Problem: find the pressure for which the lattice parameter c of In8Te6SeS (Cmm2) equals 11.708 Å within a tolerance of 0.070 Å. Calculations use PET-MAD-S 1.6 in UPET. Consider only 0, 1.5, 3 and 4.5 GPa, since runs at any other setting are not possible here.

The run at 0 GPa returns 11.894 Å. The value so far is too high. Since pressure usually shortens the lattice parameters, the next setting is 3 GPa. It gives 11.325 Å. From the last two runs, a linear estimate gives 1.0 GPa. The run at the nearest setting, 1.5 GPa, yields 11.564 Å. The target 11.708 Å is bracketed by the adjacent settings 0 GPa and 1.5 GPa, but no setting gives a result within the tolerance. Of the two, 1.5 GPa is closer, at 11.564 Å. A linear estimate places the target at about 0.8 GPa.

For reference, every run is collected in the following table, in order of execution.

| pressure (GPa) | c (Å) |
|---|---|
| 0 | 11.894 |
| 3 | 11.325 |
| 1.5 | 11.564 |